### Search among crystals of the Cu3Au type for a given longitudinal speed of sound

One candidate at a time, PBEsol calculations in VASP give the longitudinal speed of sound of 14 crystals of the Cu3Au type, until one reaches 5.11 km/s within 0.10 km/s.

The candidates, with their known mean atomic mass:

```
candidate  mean atomic mass (u)
ZrIn3                     108.9
Pt3Sn                     176.0
LuGa3                      96.0
AlAu3                     154.5
VPd3                       92.6
Ti3Al                      42.6
LiAu3                     149.5
TiPt3                     158.3
ZrZn3                      71.8
NbRh3                     100.4
GaAu3                     165.2
LuPd3                     123.6
TiIr3                     156.1
Ni3Ru                      69.3
```

Among crystals of the Cu3Au type, a higher mean atomic mass has mostly gone with a lower longitudinal speed of sound in earlier results. The search uses this as a guide. Ti3Al comes first and gives 6.98 km/s. The value is above the target. A candidate with a higher mean atomic mass, ZrIn3 at 108.9 u, gives 3.70 km/s. Linear estimation from the last two results suggests a mean atomic mass near 80.4 u. Among the remaining crystals, ZrZn3 with 71.8 u is closest and gives 4.91 km/s. The last two results, joined by a straight line, point to a mean atomic mass of about 65.7 u. The nearest candidate left is Ni3Ru (69.3 u), which gives 6.26 km/s. Search outcome: none found. The rule guiding the search, together with the values obtained so far, points to a mean atomic mass from 69.3 u to 71.8 u. None of the remaining candidates lies in this interval. The nearest value, 4.91 km/s, was obtained for ZrZn3.